At which biaxial strain in the (001) plane does the mean nearest-neighbour distance of SiGeC (Imm2) reach 2.042 Å, within 0.002 Å? We answer this with PET-OMat-S calculations in UPET. Calculations can be done at -2, -1, 0, +1 and +2 % only.

The first run, at 0 %, gives 2.053 Å.

The last result is too high, and stretching a crystal usually moves its atoms apart. The next setting is −1 %. It yields 2.043 Å. The result meets the target of 2.042 Å within the tolerance. The search ends after two runs.